### Finding a crystal with a given elastic constant C33 among crystals that contain mercury

Which of 12 crystals that contain mercury has an elastic constant C33 of 89.30 GPa, within 2.00 GPa? Calculations in GPAW with PBEsol answer this, one candidate after another. The following table lists the volume per atom of the candidates. Each value is taken from earlier calculations.

<table>
<tr><th>candidate</th><th>volume per atom (Å³)</th></tr>
<tr><td>Mg2HgTe2S (P3m1)</td><td>29.922</td></tr>
<tr><td>MgBeHg2Te4 (P3m1)</td><td>31.081</td></tr>
<tr><td>MgHgPb2As4 (I-4)</td><td>29.298</td></tr>
<tr><td>ZnHgTeSe (P3m1)</td><td>28.276</td></tr>
<tr><td>Zn2HgTe3 (P3m1)</td><td>29.892</td></tr>
<tr><td>MgHg2Te3 (I-4m2)</td><td>34.111</td></tr>
<tr><td>Hg2TeSe (R3m)</td><td>31.726</td></tr>
<tr><td>ZnHg2Te2S (P3m1)</td><td>29.079</td></tr>
<tr><td>Hg6TeS5 (P31m)</td><td>26.926</td></tr>
<tr><td>HgS (wurtzite)</td><td>25.628</td></tr>
<tr><td>Hg4TeS3 (P3m1)</td><td>27.674</td></tr>
<tr><td>CsHgSb (P6_3/mmc)</td><td>39.263</td></tr>
</table>

Earlier results for crystals that contain mercury help here. In them, volume per atom and elastic constant C33 mostly move in opposite directions. The choice of candidate follows from this.

The first crystal tried is Mg2HgTe2S. The result is 68.28 GPa.

The result is too low. The search moves to a smaller volume per atom. The next candidate is HgS, at 25.628 Å³. It yields 91.59 GPa.

A linear estimate from the last two results points to a volume per atom of about 26.050 Å³. The closest remaining candidate is Hg6TeS5, with 26.926 Å³. Its result is 88.44 GPa.

The result lies within the tolerance. So this is the crystal sought.